Tuning the change in volume per atom of TaCr2 (P6_3/mmc) by pressure

The aim here is a change in volume per atom of -3.6 % for TaCr2 (P6_3/mmc), accurate to 0.2 %, and the setting to vary is the pressure. All runs use SevenNet-l3i5 in SevenNet 0.13.0. It is worth stating the constraint explicitly: the only settings available for runs are 5, 10, 15 and 20 GPa.

A first run at 15 GPa yields -5.2 %.

That is too low, and from one run we cannot tell which way to go. So we try 10 GPa as well, which gives -3.7 %. This is within the tolerance, and the search is complete after two runs.